# Searching among crystals that contain potassium for a crystal with a chosen minimum direct gap

Among 14 crystals that contain potassium, one with a minimum direct gap of 3.008 eV within 0.080 eV is sought. The calculations use PBEsol+D3(BJ) in GPAW 26.7.0, one candidate at a time. These results rest on structures relaxed earlier with PBEsol.

Each candidate comes with a known mean atomic mass, listed here.

\begin{tabular}{lrr}
\hline
candidate & structure & mean atomic mass (u) \\
\hline
KHS & Pmc2\_1 & 24 \\
KClO3 & P2\_1/m & 25 \\
RbKO & P4/nmm & 47 \\
KLiZnS2 & I-4m2 & 35 \\
KBiF6 & P4\_2/mcm & 45 \\
KBiS2 & R-3m & 78 \\
K2CuP & Cmcm & 43 \\
K2S3 & Cmc2\_1 & 35 \\
KNO3 & R3m & 20 \\
KLaZnH6 & P3m1 & 28 \\
KHgTe & C2/m & 122 \\
KHgO & C2/m & 85 \\
KNO2 & Imm2 & 21 \\
KInSe2 & R-3m & 78 \\
\hline
\end{tabular}

For crystals that contain potassium, earlier results indicate that minimum direct gap mostly falls where mean atomic mass is higher. The search uses this to pick candidates. The search begins with K2S3, which gives 1.313 eV. Since the result is too low, KNO3 is chosen next for its lower mean atomic mass of 20 u, and it gives 3.018 eV. Here the result is within the tolerance around the target 3.008 eV, so this is the crystal sought.